This section finds the share of Te replaced by Se that gives AgTe3 (Im-3m) a density of 7.533 g/cm³. The tolerance is 0.020 g/cm³. PBEsol calculations in GPAW are used. The choice of setting is limited to 0, 33.3, 66.7 and 100 %.

First run: 100 %, giving 7.031 g/cm³.

The search started at an end of the range. That result is too low. The remaining settings all lie on one side. We run 66.7 % next and obtain 7.274 g/cm³.

From a straight line through the last two points, the target lies at about 31 %. The run at 33.3 % gives 7.427 g/cm³.

A straight line through the last two runs reaches the target at about 10 %. The nearest available setting is 0 %. It gives 7.524 g/cm³.

That is close enough to 7.533 g/cm³. No further runs are needed.